**Locating the share of P replaced by Sb that gives ZnGeP2 (I-42d) a chosen volume per atom**

This brief seeks the share of P replaced by Sb that brings the volume per atom of ZnGeP2 (I-42d) to 23.561 Å³ within 0.400 Å³, using PBEsol in the unnamed plane-wave code. Calculations are restricted to 0, 25, 50, 75 and 100 %, with no values in between.

The search starts at 0 %, which gives 19.693 Å³.

The search began at one end of the range, where the value came out too low. Moving to the only side left, 50 % gives 23.609 Å³.

That meets the target of 23.561 Å³ within the tolerance, and the search stops after two runs.